The question is which biaxial strain in the (0001) plane brings the density of Sb2Te3 (R-3m) to 6.716 g/cm³, within 0.010 g/cm³. Calculations with LDA in CP2K answer it. The set of possible settings is limited to -4.5, -3, -1.5 and 0 %.

First setting: 0 %. Result: 6.628 g/cm³. The value so far is too low. It is known that stretching a crystal usually lowers its density. This points to −1.5 %. The run there gave 6.718 g/cm³. This is close enough to 6.716 g/cm³. The search is complete.